**A search through crystals of space group P-3m1 that contain carbon for a wanted density**

The question in this part is which of 15 crystals of space group P-3m1 that contain carbon has a density of 5.522 g/cm³, within 0.400 g/cm³, where the density is calculated for one candidate at a time with PBE in the unnamed code.

The table below lists the known mean atomic mass of all the candidates.

| candidate | mean atomic mass (u) |
|---|---|
| CCl2 | 27.6 |
| Si2B2C | 18.0 |
| ZrTi2C3 | 37.2 |
| Rh2C3 | 48.4 |
| Sn4C | 97.4 |
| SiC4 | 15.2 |
| HfC4 | 45.3 |
| Ru3C2 | 65.4 |
| CaC | 26.0 |
| Ta2C3 | 79.6 |
| BeC2 | 11.0 |
| Hf4C | 145.2 |
| Ti2WC3 | 52.6 |
| Zr2C3 | 43.7 |
| Si2C3 | 18.4 |

Among crystals of space group P-3m1 that contain carbon, previous results suggest that when the mean atomic mass is higher, the density is mostly higher too, so this relation was used to select candidates.

1. Starting with SiC4, the density comes out as 1.795 g/cm³.
2. As this is too low, a crystal with a higher mean atomic mass was needed, so Ti2WC3 (mean atomic mass of 52.6 u) came next and gave 8.530 g/cm³.
3. The last two results give a straight line that reaches the target at a mean atomic mass of roughly 35.9 u, and ZrTi2C3, whose mean atomic mass of 37.2 u is nearest among those left, gives 5.535 g/cm³.

This value is sufficiently close to the target, so this crystal is the one the search was aiming for.